# Share of In replaced by Ga required for a target lattice parameter b in Al2In3As4P (Cm)

This search finds the share of In replaced by Ga for which Al2In3As4P (Cm) reaches a lattice parameter b of 4.136 Å, with a tolerance of 0.009 Å. Runs use PBE in VASP. Only the following settings are available for runs: 0, 33.3, 66.7 and 100 %.

At 66.7 %, the result is 4.084 Å.

The first value was too low. A run at 100 %, made to find the direction, gives 4.030 Å.

A straight-line estimate gives about 35 %. The nearest setting, 33.3 %, yields 4.142 Å.

This is close enough to 4.136 Å. The search is complete.